Finding the biaxial strain in the (001) plane that gives KInP2S7 (C2) a target minimum direct gap

The minimum direct gap of KInP2S7 (C2) depends on the biaxial strain in the (001) plane. Which biaxial strain in the (001) plane gives 1.93 eV, within 0.01 eV? LDA calculations in SIESTA 5.4.2 are used to find out. Geometries were not relaxed here. They were taken from a relaxation with PBEsol. Runs are available only at -2.25, -1.5, -0.75 and 0 %.

At -1.5 %, the first run gives 1.89 eV. This is below the target. To find the direction, a second run is made at -2.25 %. It gives 1.83 eV.

By a straight line through the last two results, the target lies near -1.00 %. So the next run is at -0.75 %. It gives 1.91 eV. Still short of the target, in the right direction. The next run is at 0 %, giving 1.93 eV. That is close enough to 1.93 eV. Search done after four runs.

For reference, the table repeats all runs in the order they were carried out.

\begin{tabular}{lr}
\hline
strain (\%) & minimum direct gap (eV) \\
\hline
-1.5 & 1.89 \\
-2.25 & 1.83 \\
-0.75 & 1.91 \\
0 & 1.93 \\
\hline
\end{tabular}